The question addressed here is at which biaxial strain in the (0001) plane the in-plane stress of C (R-3m) comes to 19.17 GPa, allowing a deviation of 2.00 GPa. Calculations with rev-vdW-DF2, run in VASP, are used to answer it. Runs can be carried out at -2.4, -1.2, +1.2 and +2.4 % and at no other settings.

Starting at -2.4 %, the value obtained is -33.12 GPa. The value so far was too low, and since more stretching needs more tensile stress, the search moved to -1.2 %, which gave -15.56 GPa.

From a straight line through the previous two points, the target should lie at about +1.2 %. The run at +1.2 %, the closest setting available, returns 13.80 GPa. Moving in the same direction as before, since the previous step fell short, the next run at +2.4 % yields 25.96 GPa. Between the neighbouring settings +1.2 % and +2.4 % the result passes the target of 19.17 GPa, but neither of them lands within the tolerance, and no setting satisfies the search. The nearest result belongs to +1.2 %, with 13.80 GPa. Interpolating linearly between the two gives an estimate of about +1.7 %.